For Ru2Mo2CN3 (P3m1), we look for the pressure that brings the lattice parameter a to 2.890 Å, allowing a tolerance of 0.002 Å. Each run is an r2SCAN calculation in VASP. Only the following settings can be computed: 0, 4, 8 and 12 GPa.

We begin at 12 GPa, which gives 2.861 Å.

The result is too low. Physics helps with the next choice here: pressure usually shortens the lattice parameters. Following this, we move to 8 GPa, which gives 2.874 Å.

A straight line through the last two runs reaches the target at about 3.1 GPa. The nearest setting available is 4 GPa, which gives 2.889 Å.

This is within the tolerance, so the search ends here.